Finding the thickness of a film with (100) faces at which Cs2PdI6 (I4/mmm) reaches a target electron affinity

For Cs2PdI6 (I4/mmm), which thickness of a film with (100) faces brings the electron affinity to 5.501 eV? We accept a result within 0.020 eV. Calculations are done with r2SCAN, using GPAW 26.7.0. Runs are possible only at 4.4, 8.9, 13.3 and 17.7 Å.

Starting at 13.3 Å gives 5.466 eV. The result lies below the target. To see which way to move, we run at 8.9 Å. The value there is 5.077 eV. The last step went the wrong way. So the next run is on the other side, at 17.7 Å. It gives 5.511 eV. This meets the target of 5.501 eV. The search took three runs.

The table lists all runs described above, in the order they were made.

| thickness (Å) | electron affinity (eV) |
|---|---|
| 13.3 | 5.466 |
| 8.9 | 5.077 |
| 17.7 | 5.511 |